At which strain along [001] under uniaxial stress does the isotopically pure lattice thermal conductivity at 300 K of Na2O (antifluorite) reach 9.0 W/(m K), within 0.1 W/(m K)? Calculations with PBEsol in Quantum ESPRESSO answer this. Runs could be performed at -3, -2, -1 and 0 % and at no other settings.

At 0 %, the first run yields 8.1 W/(m K). With the first run placed at the extreme end of the range and its result too low, the search could only move in one direction. -2 % was therefore tried next, giving 8.7 W/(m K). By a linear estimate from the last two runs, the target lies at about -3.0 %. At -3 %, the nearest setting available, the value is 9.0 W/(m K). That result is within the tolerance, and no further runs were needed.